Among 13 crystals of three elements, one with an effective electron mass of 0.44 mₑ, within 0.03 mₑ, is sought. Calculations use LAK in VASP 6.6.1, one candidate per run. The geometries used here come from an earlier relaxation with PBE.

For each candidate, minimum direct gap is already available from earlier calculations:

<table>
<tr><th>candidate</th><th>minimum direct gap (eV)</th></tr>
<tr><td>SiGe3S8 (C2)</td><td>2.62</td></tr>
<tr><td>Si5SnC6 (P3m1)</td><td>3.18</td></tr>
<tr><td>Y2Sc3N5 (I4/mmm)</td><td>0.72</td></tr>
<tr><td>Sr4Sb2O (I4/mmm)</td><td>1.54</td></tr>
<tr><td>YScN2 (I4_1/amd)</td><td>0.68</td></tr>
<tr><td>Ca2PbBr6 (P-3m1)</td><td>4.04</td></tr>
<tr><td>Al2Ga3Sb5 (I-4m2)</td><td>0.85</td></tr>
<tr><td>BaMgSe2 (R-3m)</td><td>2.89</td></tr>
<tr><td>YAlO3 (R-3c)</td><td>5.84</td></tr>
<tr><td>LiBF4 (Cmcm)</td><td>8.76</td></tr>
<tr><td>Si2CO6 (C2)</td><td>6.91</td></tr>
<tr><td>GeSnO3 (Amm2)</td><td>3.00</td></tr>
<tr><td>ScNbO4 (Cmmm)</td><td>2.70</td></tr>
</table>

The choice of candidate follows a trend seen in earlier results for crystals of three elements. There, a larger minimum direct gap mostly comes with a larger effective electron mass.

Starting with GeSnO3, the calculated effective electron mass is 0.35 mₑ. The last value is too low. Moving to a larger minimum direct gap, the next candidate is Ca2PbBr6, with 4.04 eV. It gives 0.75 mₑ. Joining the last two results by a straight line gives a minimum direct gap of roughly 3.23 eV for the target. The closest candidate left is Si5SnC6, with 3.18 eV. It gives 0.44 mₑ. This is the crystal sought, and the search ends.